At which pressure does the lattice parameter a of NbMoSe4 (P-6m2) come to 3.3134 Å, within 0.0050 Å? I tried to answer this with PBE+D3(BJ) calculations in GPAW. The settings available to me were limited to 0, 2, 4, 6 and 8 GPa.

I started at 0 GPa and got 3.3466 Å. So far the value was too high. It is well established that pressure usually shortens the lattice parameters, so the next setting to try was 2 GPa, and it gave 3.3219 Å. That step went the right way but not far enough, so I went further, to 4 GPa. It gives 3.2989 Å. No available setting meets the target of 3.3134 Å within the tolerance. It sits between the results for 2 GPa and 4 GPa, which are neighbours, and the nearer one is 2 GPa at 3.3219 Å. Interpolating linearly between the two puts the target at about 2.7 GPa.